A crystal with a formation energy of -0.13 eV/atom, within 0.03 eV/atom, was searched for among 14 crystals of space group P3m1 that contain tin. To this end, the formation energy was computed with GPAW 26.7.0, using PBE, for one candidate at a time.

For each candidate, the mean nearest-neighbour distance obtained in earlier calculations is summarized in the table below.

```
candidate    mean nearest-neighbour distance (Å)
Mo2Ge2SnC                                 2.4452
Ta3GeSn2                                  2.7249
Ge11Sn                                    2.5171
Si3Ge3Sn2C2                               2.2041
InAgAu2Sn                                 2.8149
CuAgSnBi                                  2.7403
CuAuPd3Sn                                 2.6998
NiSnN2                                    2.0145
InAuSn                                    2.8471
Ge2SnPb3                                  2.8028
TiGeSnC                                   2.2053
SiGe2Sn                                   2.5155
GeSn2C                                    2.3449
NiCuSn3                                   2.6890
```

The choice of the next candidate was based on earlier results for crystals of space group P3m1 that contain tin, according to which a larger mean nearest-neighbour distance is mostly accompanied by a lower formation energy. The calculation for CuAgSnBi, chosen as the first candidate, yielded 0.04 eV/atom. A crystal with a larger mean nearest-neighbour distance was required, since the result was too high. For InAuSn, with 2.8471 Å, the calculation yielded -0.12 eV/atom. This crystal matches the target of -0.13 eV/atom within the tolerance and was accordingly taken as the result of the search.